### Searching crystals of four elements for a target net spin moment per atom

This search goes through 12 crystals of four elements one at a time, calculating the net spin moment per atom with LDA in FLEUR MaX-R8.1, until one reaches 1.13 μB within 0.05 μB. The crystal structures had been relaxed beforehand with PBEsol.

For each candidate, the density of states near the Fermi level from earlier calculations is as follows:

```
candidate,DOS within 0.2 eV of the Fermi level (states/eV per atom)
TaNbCrN3 (Imm2),0.63
MnCoNi3Pd3 (P-4m2),1.16
FeCoPdRh (Pmmm),1.18
Fe2CoNi3Pt2 (Pmmm),0.79
NbCrWN3 (Imm2),0.48
TaCoNiIr (Pmmm),0.90
MnCr4FeB4 (P4/m),0.90
MnFeCo3Ni3 (P4mm),1.42
Ti3Mn3InBi (Amm2),0.95
Mn2Ni4PdPt (Pmmm),1.19
TiCrCN (R3m),0.74
CrInFeCu (P4mm),1.16
```

Earlier results for crystals of four elements suggest that the net spin moment per atom is mostly larger where the density of states near the Fermi level is higher, and the search uses this as a guide.

1. Starting with FeCoPdRh, we obtain 1.29 μB.
2. That is too high, so next is a crystal with a lower density of states near the Fermi level: CrInFeCu, at 1.16 states/eV per atom. It gives 1.13 μB.

This meets the target of 1.13 μB, so it is the crystal in question.